Candidates are drawn from 14 crystals that contain cadmium, and for each in turn the effective electron mass is calculated with WC in FLEUR. The aim is a value of 0.227 mₑ, within 0.007 mₑ. All structures used here had first been relaxed with PBEsol.

Values of the band gap from earlier calculations are given for each candidate in the table below.

| candidate | structure | band gap (eV) |
|---|---|---|
| RbKCd2F6 | Fm-3m | 3.03 |
| Cd2TeSe | P-4m2 | 0.39 |
| RbCdBr3 | cubic perovskite | 0.69 |
| CdS | zinc blende | 0.98 |
| ZnCd2Te2Se | I-4m2 | 0.52 |
| ZnCdSeS | R3m | 1.03 |
| MgCdGeSnO6 | R3 | 1.59 |
| Cd2SeS | P-4m2 | 0.65 |
| MgCdSn2O6 | R3 | 1.71 |
| CdS | wurtzite | 1.06 |
| MgCdHgS3 | P3m1 | 0.67 |
| CdSe | wurtzite | 0.52 |
| CdSe | zinc blende | 0.44 |
| CdPb3Te4 | R-3m | 0.30 |

In earlier results for crystals that contain cadmium, those with a larger band gap have mostly shown a larger effective electron mass. The search makes use of this. Starting with Cd2SeS, one obtains 0.073 mₑ. The result falls short of the target. The next candidate is therefore MgCdSn2O6, whose band gap is larger at 1.71 eV, and it yields 0.225 mₑ. That result is within the tolerance, and this crystal is therefore the one sought.